## Selection among crystals of space group P3m1 by density

Among 13 crystals of space group P3m1, a crystal is sought whose density is 3.9 g/cm³ ± 0.2 g/cm³. Candidates are calculated one by one with SevenNet-l3i5 in SevenNet 0.13.0. The following table gives the known mean atomic mass of all candidates.

| candidate | mean atomic mass (u) |
|---|---|
| HfSi5SnC5 | 41.5 |
| GaAs3N4 | 43.8 |
| GaCuSe2 | 72.8 |
| Ga2SbAs | 84.0 |
| GaIn3N4 | 58.8 |
| ScGaN2 | 35.7 |
| TiTa2NbCo8 | 81.2 |
| In2Cu9Au | 83.2 |
| NiPt4Si5 | 97.9 |
| La3ScO6 | 55.8 |
| LaY2ScO6 | 45.8 |
| Al5InN6 | 27.8 |
| GaB2PN2 | 25.1 |

For crystals of space group P3m1, earlier results indicate that the density is mostly higher where the mean atomic mass is higher. The search uses this as a guide. Run 1: Ga2SbAs, 5.2 g/cm³. Too high. Next: GaCuSe2, with a lower mean atomic mass (72.8 u). Result: 5.3 g/cm³. Deviation: the result for GaCuSe2 lies further from the target, although its mean atomic mass suggested otherwise. The mean atomic mass is not decisive by itself. The search is continued. Since the value lies above the target, GaIn3N4 is chosen for its lower mean atomic mass of 58.8 u. It yields 6.5 g/cm³. Contrary to the guide, GaIn3N4 moves the result away from the target. The mean atomic mass is therefore not the only factor, and the search goes on. Since the value lies above the target, ScGaN2 is chosen for its lower mean atomic mass of 35.7 u. It yields 4.5 g/cm³. A straight line through the last two results puts the target at a mean atomic mass of about 28.8 u. Of the crystals left, Al5InN6 comes nearest, with 27.8 u, and gives 4.0 g/cm³. The tolerance is met, and this crystal is the one looked for. The search took five runs.